Let's find which of 8 crystals of space group P-3m1 that contain platinum reaches a Fermi velocity of 3.70 ×10⁵ m/s, within 0.20 ×10⁵ m/s. The Fermi velocity of each candidate comes from PBE in CP2K 2026.2, one at a time. We took the structures as relaxed with PBEsol and then ran the calculations on them.

Here's the mean atomic mass of each candidate, known before we start.

| candidate | mean atomic mass (u) |
|---|---|
| CrPtSb2 | 122.65 |
| CuPtSn2 | 124.01 |
| Al2CuPt | 78.15 |
| Al2CdPt | 90.36 |
| ZnAl2Pt | 78.61 |
| PdPt2 | 165.53 |
| PtRh | 149.00 |
| Al2InPt | 90.97 |

The choice is guided by earlier results for crystals of space group P-3m1 that contain platinum, in which a higher mean atomic mass mostly came with a lower Fermi velocity. Let's begin with Al2InPt. Its Fermi velocity is 9.24 ×10⁵ m/s. The result is above the target, so we pick a crystal with a higher mean atomic mass, namely PdPt2 at 165.53 u, and get 3.57 ×10⁵ m/s. That meets the target of 3.70 ×10⁵ m/s within the tolerance, so this crystal is the answer. The search took two runs.